# The formation energy of crystals that contain calcium and the search for a given value

The question was which of 12 crystals that contain calcium has a formation energy of -2.6569 eV/atom, within 0.1000 eV/atom. The formation energy had to be calculated with PBEsol in SIESTA 5.4.2 for one candidate at a time.

As a starting point, here are the volumes per atom of the candidates from earlier calculations.

```json
[
  {"candidate": "Ca6SiCO2 (Fm-3m)", "volume per atom (Å³)": 19.216},
  {"candidate": "BaCaMg4As4 (P2/m)", "volume per atom (Å³)": 25.087},
  {"candidate": "Ca2Cu (Pnma)", "volume per atom (Å³)": 28.910},
  {"candidate": "Ca2PBr (R-3m)", "volume per atom (Å³)": 26.247},
  {"candidate": "CaPd2As2 (I4/mmm)", "volume per atom (Å³)": 18.854},
  {"candidate": "SrCaO2 (P4/mmm)", "volume per atom (Å³)": 15.374},
  {"candidate": "BaCaAl8 (Cmmm)", "volume per atom (Å³)": 21.857},
  {"candidate": "SrCa (CsCl type)", "volume per atom (Å³)": 44.169},
  {"candidate": "CaCd2 (P6/mmm)", "volume per atom (Å³)": 24.695},
  {"candidate": "CaLaBi (I4/mmm)", "volume per atom (Å³)": 32.636},
  {"candidate": "SrCaBi (Imm2)", "volume per atom (Å³)": 34.852},
  {"candidate": "CaMoO3 (cubic perovskite)", "volume per atom (Å³)": 12.015}
]
```

The search was guided by a trend seen in earlier results for crystals that contain calcium, namely that a larger volume per atom mostly comes with a higher formation energy.

The first calculation, for BaCaAl8, gave -0.2322 eV/atom. This value is too high. A smaller volume per atom was called for, so I chose CaMoO3, at 12.015 Å³, which gave -2.6023 eV/atom. That result identifies the crystal I was looking for, and no further candidates were examined.